This section finds the strain along [0001] under uniaxial stress that gives CdHgAsBr (R3m) a volume per atom of 31.259 Å³. The tolerance is 0.030 Å³. r2SCAN calculations in the unnamed plane-wave code are used. Only the settings -3.6, -2.4, -1.2 and 0 % can be used.

We start at 0 %. The result is 31.745 Å³.

The last result is too high, and stretching a crystal usually gives it more volume. The next setting is −1.2 %. It yields 31.503 Å³.

Drawing a straight line through the last two results gives about −2.4 %. At −2.4 %, the nearest setting, the result is 31.270 Å³.

The target is met within the tolerance, and the search is complete.